We seek the biaxial strain in the (0001) plane at which MoTe2 (P6_3/mmc) has a band gap of 0.791 eV (tolerance 0.010 eV). The band gap is calculated with BEEF-vdW, using VASP 6.6.1. Calculations can only be run at the following settings: -3, -2, -1 and 0 %.

Starting at −2 %, the calculation gives 0.772 eV.
The value is below the target. With a single run the direction is unknown, so we try −3 %, which gives 0.725 eV.
Wrong direction. The next run is on the other side, at −1 %, and gives 0.822 eV.
So no available setting reaches 0.791 eV within the tolerance: −2 % and −1 % are neighbours whose results lie on either side of it. We settle on −2 %, the closer of the two, with 0.772 eV. By linear interpolation the target corresponds to about −1.6 %.